The aim is to find which of 8 crystals of space group Fm-3m that contain chlorine has a minimum direct gap of 1.3 eV, within 0.1 eV. The minimum direct gap is calculated with SCAN in VASP, one candidate at a time. The crystal structures used here had been relaxed beforehand with PBEsol.

Each candidate's mean atomic mass, which is already available, is given in the table below.

```
candidate,mean atomic mass (u)
Cs2GaTlCl6,75.26
Cs2AgBiCl6,79.54
Rb2TlBiCl6,79.70
Cs2InAgCl6,70.12
Cs2GaAgCl6,65.61
K2TlBiCl6,70.43
Cs2TlBiCl6,89.19
Cs2AgSbCl6,70.81
```

Earlier results for crystals of space group Fm-3m that contain chlorine show that those with a higher mean atomic mass mostly have a larger minimum direct gap. This trend guides the choice of the next candidate.

The search starts with Cs2TlBiCl6. Its calculated minimum direct gap is 2.1 eV.

Since the last result is too high, Rb2TlBiCl6 is chosen next for its lower mean atomic mass of 79.70 u. The calculation gives 2.1 eV.

The result lies above the target, so the next choice is Cs2AgSbCl6, with a lower mean atomic mass of 70.81 u. This gives 2.6 eV.

The result for Cs2AgSbCl6 moved away from the target, contrary to the rule of thumb, so the mean atomic mass is evidently not all that counts. The search continues. As the result exceeds the target, we turn to a crystal with a lower mean atomic mass, namely Cs2GaAgCl6 (65.61 u), which yields 1.2 eV.

This is the crystal the search was looking for, so no further candidates need to be checked.